**Crystals that contain oxygen with a specified density**

This section searches 12 crystals that contain oxygen for a density of 5.004 g/cm³ within 0.200 g/cm³, calculating one candidate after another with LDA in ABINIT 10.8.3. The following table gives the known mean atomic mass of all candidates.

| candidate | structure | mean atomic mass (u) |
|---|---|---|
| Zn4Te3O | P-43m | 82.5 |
| HfO2 | rutile | 70.2 |
| LiInO | P4/mmm | 45.9 |
| SiO2 | P6_222 | 20.0 |
| GeCO4 | F-43m | 24.8 |
| Sr4TeO3 | Pm-3m | 65.8 |
| Al3InO6 | R3 | 29.2 |
| PbTiO3 | cubic perovskite | 60.6 |
| TiO2 | P4_2/nmc | 26.6 |
| CaSnO3 | Amm2 | 41.4 |
| AlIn3O6 | R3 | 46.7 |
| KNbO3 | cubic perovskite | 36.0 |

Earlier results for crystals that contain oxygen show that those with a higher mean atomic mass mostly have a higher density. This guides the choice of the next candidate.

The first candidate is Zn4Te3O, with a density of 6.183 g/cm³. Too high. Next: HfO2, with a lower mean atomic mass (70.2 u). Result: 9.760 g/cm³. Deviation: the result for HfO2 lies further from the target, although its mean atomic mass suggested otherwise. The mean atomic mass is not decisive by itself. The search is continued. Since the value lies above the target, GeCO4 is chosen for its lower mean atomic mass of 24.8 u. It yields 2.814 g/cm³. From a straight line through the two latest results, the mean atomic mass sought is about 39.1 u, so CaSnO3, whose mean atomic mass of 41.4 u is nearest among those remaining, is calculated next. It gives 5.318 g/cm³. A linear estimate gives about 39.3 u for the mean atomic mass required. Among the candidates not yet calculated, KNbO3 is closest at 36.0 u. Its result is 4.842 g/cm³. The tolerance is met, and this crystal is the one looked for. The search took five runs.